For YS (rock salt), we search for the share of Y replaced by Pb that gives a maximum zone-centre vibration frequency of 304.6 cm⁻¹ within 9.0 cm⁻¹, using PBEsol in Quantum ESPRESSO. The data set contains runs at 0, 25, 50, 75 and 100 % only.

The search begins at 50 %, which gives 210.3 cm⁻¹.
Since the value is too low and one run gives no direction, the next run goes to 100 %. It returns 113.8 cm⁻¹.
A linear estimate from the last two runs puts the target near 1 %. We run at 0 %, the closest setting available, and obtain 300.7 cm⁻¹.
This lies within the tolerance, so the search stops.